Calculations with AM05 in SIESTA are used to find out at which biaxial strain in the (001) plane the volume per atom of CdF2 (fluorite) equals 13.177 Å³, to within 0.030 Å³. No run can be made at settings other than -1.6, -0.8, 0, +0.8 and +1.6 %.

A first run is made at +0.8 %. It gives 13.443 Å³. The next setting follows from the fact that stretching a crystal usually gives it more volume. Since the value so far is too high, the run is made at -0.8 %, and the result is 13.160 Å³. This value matches 13.177 Å³ within the tolerance, which ends the search. Interpolating the results gives about -0.704 % as the setting where exactly 13.177 Å³ would be reached.